Sought here is the pressure at which LiNbO3 (R-3) attains a lattice parameter a of 5.0686 Å, within 0.0060 Å, as calculated with PBEsol in VASP. Only the following settings are available for the runs: 0, 4, 8 and 12 GPa.

Starting at 0 GPa, the calculation yields 5.1927 Å. Because pressure usually shortens the lattice parameters, a value that is too high calls for a move toward 8 GPa. The run there gives 5.1029 Å. Drawing a straight line through the last two results puts the target near 11.1 GPa, so the next run is at 12 GPa. It gives 5.0682 Å. With this, the search is complete after three runs.

All runs described above are listed below in the order in which they were made.

```json
[
  {"pressure (GPa)": 0, "a (Å)": 5.1927},
  {"pressure (GPa)": 8, "a (Å)": 5.1029},
  {"pressure (GPa)": 12, "a (Å)": 5.0682}
]
```